Here we ask which of 10 crystals that contain tungsten comes within 0.0300 Å of a mean nearest-neighbour distance of 2.7249 Å. Calculations with PBEsol in VASP are run for one candidate after another. The following table gives the known mean atomic mass for every candidate.

| candidate | structure | mean atomic mass (u) |
|---|---|---|
| ZrWH2O6 | R-3 | 37 |
| TiWN2 | R-3m | 65 |
| IrWO5 | Amm2 | 65 |
| Ta3W2Si2C3 | R3m | 100 |
| W3Mo | R-3m | 162 |
| Nb2PtW | Amm2 | 141 |
| NbWCN | Pm | 76 |
| Ta2WB6 | R-3m | 68 |
| HfWCN | R3m | 97 |
| GaW3N | Pm-3m | 127 |

Earlier results show that, for crystals that contain tungsten, the mean nearest-neighbour distance is mostly larger where the mean atomic mass is higher. This is the rule we use to pick candidates.

We begin with TiWN2, which gives 2.1118 Å. We are too low, which points to a crystal with a higher mean atomic mass. With 127 u, GaW3N fits, and it gives 2.2110 Å. Too low. The next candidate should have a higher mean atomic mass, so we pick W3Mo, with 162 u, and get 2.7284 Å. This crystal matches the target of 2.7249 Å, so the search ends after three runs.